For CaTe (NiAs type), we search for the share of Ca replaced by Zn that gives a mean nearest-neighbour distance of 2.87 Å within 0.01 Å, using r2SCAN+SOC in the unnamed plane-wave code. Runs exist only at the following settings: 0, 33.3, 50, 83.3 and 100 %.

The search begins at 0 %, which gives 3.20 Å.

A value that is too high at the outermost setting leaves only one direction open. The search therefore tries 33.3 % next and obtains 3.10 Å.

The result approaches the target but stops short, so we push on to 83.3 % and get 2.89 Å.

The last step goes the right way but not far enough, so the next run moves on to 100 %. It gives 2.87 Å.

This value falls within the tolerance of the target, so the search ends here after four runs.